At which biaxial strain in the (0001) plane does the volume per atom of CaCd2P2 (P-3m1) come to 22.33 Å³, within 0.05 Å³? Calculations with PET-OMAD-S in UPET 0.3.1 are used to answer this. Only the settings -1.2, 0, +1.2 and +2.4 % were available for the runs.

At +1.2 %, the first run yields 21.97 Å³. It is known that stretching a crystal usually gives it more volume. With the current value too low, this points to +2.4 %, and the result there is 22.30 Å³. With this value inside the tolerance, the search stops after two runs.